Search for the thickness of a film with (110) faces that gives AlSb (zinc blende) a target electron affinity

At which thickness of a film with (110) faces does AlSb (zinc blende) have an electron affinity of 4.167 eV? A deviation of up to 0.020 eV is accepted. The search uses HSE06 calculations run in VASP. Each crystal structure was first relaxed with PBEsol. The present values were calculated afterwards. Runs are possible only at the following settings: 6.5, 10.9, 15.2 and 19.6 Å.

A first run at 15.2 Å gives 4.125 eV. The value falls short of the target. One result does not fix the direction. A second run at 19.6 Å yields 4.020 eV. Turning around, the next run is at 10.9 Å. The result is 4.179 eV. The tolerance is met. The search concludes with three runs in total.